We run VASP with SCAN on GaN (wurtzite) and change the biaxial strain in the (11-20) plane until the density lands on 5.834 g/cm³, within 0.020 g/cm³. Here the calculations cover -1.5, 0, +1.5 and +3 % and no other settings.

At +1.5 %, our first calculation gives 5.975 g/cm³. Right now we are too high. Here the physics helps: stretching a crystal usually lowers its density. That points us to +3 %, which gives 5.843 g/cm³. That is within the tolerance, so we stop here after two runs.